Selection from crystals of two elements by longitudinal speed of sound

The task is to find, among 9 crystals of two elements, a crystal with a longitudinal speed of sound of 3.574 km/s, within 0.060 km/s. Candidates are calculated one at a time with PBE+D4 in CP2K.

For every candidate, the mean atomic mass is known in advance, as listed here.

| candidate | structure | mean atomic mass (u) |
|---|---|---|
| AlSb | zinc blende | 74.4 |
| CuI | wurtzite | 95.2 |
| CdS | zinc blende | 72.2 |
| InBi | Pmmn | 161.9 |
| CuCl | wurtzite | 49.5 |
| CdTe | zinc blende | 120.0 |
| SiC | R-3m | 20.0 |
| CdSe | zinc blende | 95.7 |
| CuSe | zinc blende | 71.3 |

Earlier results for crystals of two elements show that a higher mean atomic mass mostly comes with a lower longitudinal speed of sound. This trend guides the choice of candidates.

For CdS, the first candidate, the longitudinal speed of sound comes out as 4.104 km/s. With the result too high, the search turns to a higher mean atomic mass. AlSb, with 74.4 u, gives 4.717 km/s. Contrary to expectation, AlSb gave a result further from the target, so the mean atomic mass is not the sole determinant. The search proceeds. With the result too high, the search turns to a higher mean atomic mass. CdSe, with 95.7 u, gives 3.546 km/s. This lies inside the tolerance, which identifies this crystal as the one sought.